For Sr2TiSnO6 (Fm-3m), a band gap of 4.85 eV is targeted, with a tolerance of 0.01 eV. The pressure is varied, and each setting is calculated with HSE06 in VASP. The structures were not relaxed at the level used here. They were relaxed beforehand with PBE. The available runs cover the settings 0, 1.5, 3, 4.5 and 6 GPa. No other setting can be run.

At 0 GPa, the result is 4.72 eV. The first run was made at an extreme setting. Its result was too low. This left only the settings on one side as candidates. The next choice was 3 GPa, which gave 4.81 eV. Drawing a straight line through the last two points places the target near 4.3 GPa. At 4.5 GPa, the nearest setting, the result is 4.85 eV. The result meets the target of 4.85 eV within the tolerance. No further run is needed, and the search ends after three runs.